For Ca2SiO4 (I4/mmm), which biaxial strain in the (110) plane brings the band gap to 4.37 eV, within 0.01 eV? Each trial is a vdW-DF-cx calculation in SIESTA. The available settings are -1, 0, +1 and +2 %. There are no runs at any other setting.

First run, at 0 %: 4.41 eV. That is too high, and one run does not tell us which way to go. So a second run at +1 %: it gives 4.37 eV. This lies within the tolerance of the target, and the search is done.